**Fermi velocity as a selection criterion for crystals of space group P4/mmm**

This section describes a search among 9 crystals of space group P4/mmm for one whose Fermi velocity equals 3.275 ×10⁵ m/s, within 0.300 ×10⁵ m/s. Each candidate is calculated individually with PBEsol in GPAW.

The volume per atom of each candidate is known from earlier calculations and is listed below.

| candidate | volume per atom (Å³) |
|---|---|
| AuBi | 23.0 |
| NbAlCo2 | 12.5 |
| HgPbTeS | 26.8 |
| Mg2ZnPd | 16.3 |
| TiGa | 15.2 |
| MnAl2Fe | 12.1 |
| TaNbRu2 | 15.6 |
| Al3Rh | 15.0 |
| AlFe2Co | 11.5 |

In earlier results for crystals of space group P4/mmm, those with a larger volume per atom have mostly shown a higher Fermi velocity. The search makes use of this relation when selecting candidates.

For TiGa, the first crystal considered, the calculation gives 4.236 ×10⁵ m/s. Being above the target, this result points to a crystal with a smaller volume per atom. NbAlCo2, whose volume per atom is 12.5 Å³, gives 3.807 ×10⁵ m/s. As the result is too high, a candidate with a smaller volume per atom is taken next. For AlFe2Co (11.5 Å³), the calculation gives 2.423 ×10⁵ m/s. The straight line through the two latest results reaches the target at a volume per atom near 12.1 Å³. MnAl2Fe, whose volume per atom of 12.1 Å³ is the closest among those left, gives 2.659 ×10⁵ m/s. After four runs, the workflow stops with no result in the required range. The selection rule, applied to the values computed so far, indicates a volume per atom between 12.1 Å³ and 12.5 Å³ for the wanted crystal. None of the candidates not yet computed lies in this range. The value closest to it is 3.807 ×10⁵ m/s, obtained for NbAlCo2.